Searching crystals with the half-Heusler structure for a crystal with a wanted Young's modulus

Using UPET with PET-OMat-S, we calculate the Young's modulus of 15 crystals with the half-Heusler structure, one at a time, until one reaches 59 GPa within 7 GPa.

We start from the formation energy of the candidates, as found in earlier calculations.

```
candidate  formation energy (eV/atom)
MgMnBi                         0.1641
HfAlAu                        −0.5259
HfGaAu                        −0.5011
TmNiP                         −0.9789
NiSiGe                        −0.2270
GaCuSi                         0.1099
ZrGaAu                        −0.5662
TiGaAu                        −0.4105
TiCoAs                        −0.8351
LiCdN                         −0.0006
CoSiGe                        −0.2551
RuWSi                         −0.1444
HfNiGe                        −0.7380
LiCeBi                        −0.4027
TbNiSb                        −0.8997
```

Since earlier results for crystals with the half-Heusler structure mostly pair a higher formation energy with a lower Young's modulus, we choose candidates accordingly. The first result, for GaCuSi, is 36 GPa. The value is too low, and LiCdN, having a lower formation energy of −0.0006 eV/atom, is therefore examined. It gives 55 GPa. This crystal is the one we were looking for, and the search ends here after two runs.